# Locating the pressure that yields a desired minimum direct gap for Cu2HgSiS4 (I-42m)

The aim is a minimum direct gap of 1.01 eV (tolerance 0.02 eV) for Cu2HgSiS4 (I-42m), to be reached by varying the pressure. Calculations use r2SCAN+D3(BJ) in GPAW 26.7.0. The crystal structures were relaxed beforehand with HSE06. No setting other than 0, 2, 4, 6 and 8 GPa can be sampled.

We start at 0 GPa and obtain 0.76 eV.

The first run used a setting at one end of the available range and gave a value below the target, so only settings on one side remain. The next run, at 2 GPa, gives 0.85 eV.

A linear estimate from the last two points places the target near 5.6 GPa. We run the closest setting, 6 GPa, and obtain 1.00 eV.

The search is complete after three runs, since this value matches the target within the tolerance.